For GeO2 (rutile), the biaxial strain in the (001) plane is changed until the band gap is 3.569 eV, within 0.010 eV. All runs are done with G0W0@PBE in VASP 6.6.1. All structures come from an earlier relaxation with PBEsol. Only the values -1, -0.5, 0, +0.5 and +1 % can be sampled in the calculations.

The search begins at +1 %, which gives 3.503 eV. Run one used the outermost setting, and the value came out too low. The remaining settings are all on one side. The search moved to +0.5 %. This run gave 3.564 eV. This result lies close enough to the target of 3.569 eV. The search stops after two runs.